Strain along [0001] under uniaxial stress and the uniaxial stress of Co3Ge2 (P-6m2)

The task is to locate the strain along [0001] under uniaxial stress for which the uniaxial stress of Co3Ge2 (P-6m2) equals -2.6 GPa, with a tolerance of 0.5 GPa. All runs use PBEsol in VASP. Because the runs were restricted to -1.5, -0.75, +0.75 and +1.5 %, intermediate settings are not considered here.

The first run, at +1.5 %, gives 4.4 GPa. Given that more stretching needs more tensile stress, and that the present value is too high, the setting +0.75 % follows. Its result is 2.3 GPa. A linear estimate based on the last two results gives about -1.00 %. At -0.75 %, the nearest available setting, the value is -2.5 GPa. With this value inside the tolerance, no further runs are needed.